Finding the biaxial strain in the (001) plane at which ZnGa2CdCu2S6 (P1) reaches a set band gap

Goal: the biaxial strain in the (001) plane at which the band gap of ZnGa2CdCu2S6 (P1) reaches 0.572 eV, within 0.008 eV. Calculations use LDA in SIESTA. The input structures had been relaxed with HSE06 first. The available settings are -2.4, -1.2, 0, +1.2 and +2.4 %. No others can be run.

Starting point: 0 %. Result: 0.511 eV. This is too low. One run does not show which way to go, so a second run is made at +2.4 %. It gives 0.372 eV. A straight line through the last two runs reaches the target at about -1.1 %. The nearest available setting is -1.2 %. It gives 0.555 eV. Right direction, too short a step. Next: -2.4 %. Result: 0.575 eV. This is within the tolerance. The search ends here. Exactly 0.572 eV corresponds to about -2.22 %, interpolated between runs.